Which of 15 crystals of three elements has a formation energy of −1.530 eV/atom, within 0.070 eV/atom, is determined by calculating the formation energy of one candidate at a time with PBEsol+D3(BJ) in SIESTA.

Earlier calculations give the following values of mean nearest-neighbour distance for the candidates.

\begin{tabular}{lr}
\hline
candidate & mean nearest-neighbour distance (Å) \\
\hline
CdSnO3 (R32) & 2.12 \\
SnSiO4 (Pmn2\_1) & 1.86 \\
Al5As4N (R3m) & 2.28 \\
Zn3SeS2 (Imm2) & 2.33 \\
Ga3As2P (Imm2) & 2.38 \\
GeSnO4 (Pmmm) & 1.96 \\
AlIn5P6 (P3m1) & 2.49 \\
Mg2BrCl3 (P-6m2) & 2.45 \\
MgSiO3 (R-3c) & 1.69 \\
Cd2SeS (P3m1) & 2.55 \\
Al2SeS (R3m) & 2.38 \\
Li4SO (P-43m) & 1.85 \\
MgSiP2 (I-42d) & 2.32 \\
GaInS2 (R3m) & 2.43 \\
GaCuS2 (I-42d) & 2.26 \\
\hline
\end{tabular}

Earlier results show that for crystals of three elements the formation energy is mostly higher when the mean nearest-neighbour distance is larger. The choice of candidates follows this trend.

The search begins with Al2SeS, which gives −0.774 eV/atom. With the value too high, the next choice is CdSnO3, whose mean nearest-neighbour distance of 2.12 Å is smaller. The calculation gives −1.512 eV/atom. This lies within the tolerance, which identifies this crystal as the one sought.